### Screening crystals that contain chlorine for a target minimum direct gap

The question was which of these 12 crystals that contain chlorine has a minimum direct gap of 0.607 eV, give or take 0.100 eV. I ran the candidates one by one with LDA in GPAW 26.7.0.

Below is what earlier calculations give for the formation energy of each candidate.

```json
[
  {"candidate": "Cd2HgCl6", "structure": "Immm", "formation energy (eV/atom)": -0.9864},
  {"candidate": "Hg4ICl7", "structure": "Pm", "formation energy (eV/atom)": -0.7131},
  {"candidate": "Li2BiCl5", "structure": "I4/m", "formation energy (eV/atom)": -1.5266},
  {"candidate": "Li5AgCl6", "structure": "C2/m", "formation energy (eV/atom)": -1.7606},
  {"candidate": "CaClF", "structure": "P4/nmm", "formation energy (eV/atom)": -3.4716},
  {"candidate": "CsTlCl3", "structure": "Fm-3m", "formation energy (eV/atom)": -1.4936},
  {"candidate": "K5TeCl3", "structure": "P-62m", "formation energy (eV/atom)": -1.5116},
  {"candidate": "Pb4ICl7", "structure": "Pm", "formation energy (eV/atom)": -1.2831},
  {"candidate": "Rb2SnCl6", "structure": "Fm-3m", "formation energy (eV/atom)": -1.7136},
  {"candidate": "Li2PCl5", "structure": "I4/m", "formation energy (eV/atom)": -1.2290},
  {"candidate": "Li2ICl", "structure": "R-3m", "formation energy (eV/atom)": -1.7217},
  {"candidate": "K2TeCl6", "structure": "Fm-3m", "formation energy (eV/atom)": -1.4565}
]
```

For crystals that contain chlorine, earlier results show a clear trend. A higher formation energy usually means a smaller minimum direct gap. So I picked candidates with that in mind.

First up was CaClF. The result was 5.335 eV. Too high. Next was Pb4ICl7, with a higher formation energy of −1.2831 eV/atom. The result was 2.945 eV. The result was above the target. So I went to a higher formation energy and chose Hg4ICl7 (−0.7131 eV/atom). That gave 0.611 eV. That matches 0.607 eV within the tolerance. This is the one. It took three runs.